The task is to determine at which pressure the band gap of BaZrSeO2 (P4/mmm) comes to 1.60 eV within 0.01 eV. Each run is a PBEsol calculation in the unnamed code. Only the settings 0, 2.5, 5 and 10 GPa are open to calculation, so the search proceeds over this list alone.

At 0 GPa, the starting point, the result is 1.65 eV. With the first setting taken from one end of the range, the value it gives is too high, and so the search can only continue in one direction. Moving on to 5 GPa, we obtain 1.55 eV. Drawing a straight line through the last two results, we expect the target near 2.5 GPa. We therefore run at 2.5 GPa, the closest setting available, and obtain 1.60 eV. Since this is close enough to the target of 1.60 eV, no further runs are needed.